Our target is an elastic constant C12 of 23 GPa, with a tolerance of 1 GPa. The candidates are 11 crystals of space group P4/mmm that contain fluorine. We compute their elastic constants C12 one by one with PET-MAD-S 1.6+D3(BJ) in UPET 0.3.1. For each candidate, the formation energy is known from earlier work. We list them here.

| candidate | formation energy (eV/atom) |
|---|---|
| ScAl2F9 | -3.94 |
| K4SrSe2F2 | -1.92 |
| Rb4SrSe2F2 | -1.81 |
| Rb2CaZnF6 | -3.32 |
| Rb5PF2 | -1.55 |
| Na4SrTe2F2 | -1.85 |
| Al2InF9 | -3.40 |
| Na4SrSe2F2 | -1.99 |
| Rb2BaZnF6 | -3.13 |
| Rb2MgZnF6 | -3.24 |
| Cs2CdCl2F2 | -2.38 |

Earlier results give us a guide for crystals of space group P4/mmm that contain fluorine. In them, the formation energy and the elastic constant C12 mostly move in opposite directions. So a higher formation energy points to a lower elastic constant C12.

The search begins with Rb4SrSe2F2, which gives 19 GPa. We are below the target. We therefore move to a lower formation energy. The candidate Na4SrSe2F2 has -1.99 eV/atom and gives 20 GPa. A linear estimate from the last two results suggests a formation energy of about -2.53 eV/atom. Among those left, Cs2CdCl2F2 is nearest, at -2.38 eV/atom. Its result is 30 GPa. The results so far, together with the rule that guided the search, place the wanted crystal at a formation energy between -2.38 eV/atom and -1.99 eV/atom. None of the untried candidates has a formation energy in that range. The closest result was that of Na4SrSe2F2, at 20 GPa. The search therefore ends here without a match.